**Selecting from films that contain cadmium by surface energy**

This section searches 11 films that contain cadmium for one with a surface energy of 0.474 J/m², within 0.010 J/m², calculating one candidate at a time with r2SCAN in VASP 6.6.1. Known values of mean nearest-neighbour distance, from earlier calculations, are collected in the table below for all candidates.

| candidate | crystal structure | film | mean nearest-neighbour distance (Å) |
|---|---|---|---|
| Cd2SeS(100) | Pmn2_1 | 6.4 Å | 2.5235 |
| CdSe(11-20) | wurtzite | 4.3 Å | 2.5816 |
| CdHg2Te3(11-20) | P3m1 | 9.2 Å | 2.7777 |
| Cd5TeSe2S2(100) | I-4m2 | 8.6 Å | 2.5769 |
| CdAg2SiTe4(100) | I-42m | 6.3 Å | 2.6131 |
| MgZn2CdO4(010) | Amm2 | 8.0 Å | 1.8450 |
| MgZn2CdS4(010) | Cm | 5.9 Å | 2.3272 |
| CdZnS2(11-20) | P3m1 | 3.9 Å | 2.3064 |
| Zn2CdS3(110) | Cmc2_1 | 11.7 Å | 2.3302 |
| CdPbSeS(10-10) | P6_3mc | 7.1 Å | 2.6396 |
| MgCd2Te2Se(11-20) | P3m1 | 6.7 Å | 2.6728 |

Among films that contain cadmium, a larger mean nearest-neighbour distance has mostly gone with a lower surface energy in earlier results, and the search uses this as a guide.

The search begins with MgZn2CdS4(010), which gives 0.523 J/m². This is too high, so a crystal with a larger mean nearest-neighbour distance comes next: Zn2CdS3(110), whose mean nearest-neighbour distance is 2.3302 Å. It gives 0.470 J/m². This is the crystal that was looked for, and the search ends here.